I tried to determine the pressure at which TaNb3Bi4 (Pmm2) reaches a lattice parameter c of 12.14 Å, allowing a deviation of 0.01 Å. All runs were done with WC in SIESTA 5.4.2. Runs were possible only at 0, 1.5, 3 and 6 GPa, so I had to choose from these values.

For a starting point I chose 0 GPa. This gave 12.43 Å. Because pressure usually shortens the lattice parameters, and my value was too high, I tried 1.5 GPa next and obtained 12.35 Å. I drew a straight line through my last two results, which crosses the target near 5.4 GPa. The nearest setting available was 6 GPa, giving 12.14 Å. Because this result is within the tolerance of the target, I did not need any further runs.